### Which of the crystals that contain magnesium has the wanted density?

We search 12 crystals that contain magnesium for a density of 5.3 g/cm³, within 0.2 g/cm³, calculating one candidate at a time with CHGNet 0.3.0 in the chgnet package. The mean atomic mass is known for all candidates. The table collects it.

\begin{tabular}{lrr}
\hline
candidate & structure & mean atomic mass (u) \\
\hline
MgSnPbBr6 & P312 & 92.18 \\
Mg2ZnCd2HgTe6 & C2 & 108.75 \\
MgRh2O4 & spinel & 42.02 \\
MgCd5SeS5 & P31m & 68.80 \\
MgCr2O4 & spinel & 27.47 \\
Mg3Al & Cu3Au type & 24.97 \\
Mg5ZnO6 & C2/m & 23.57 \\
Mg2CrSO8 & Amm2 & 21.72 \\
MgCd2CoO4 & R3m & 46.51 \\
Ba2MgWO6 & Fm-3m & 57.88 \\
Mg4TiSnO8 & F-43m & 27.98 \\
LiMg & WC type & 15.62 \\
\hline
\end{tabular}

For crystals that contain magnesium, earlier results link a higher mean atomic mass to a higher density in most cases. We let this steer the search.

1. We start with MgSnPbBr6, whose density comes out at 4.7 g/cm³.
2. That is too low, so we turn to a crystal with a higher mean atomic mass: Mg2ZnCd2HgTe6, with 108.75 u. It gives 5.2 g/cm³.

The result lies within the tolerance of the target, which makes this the crystal we seek.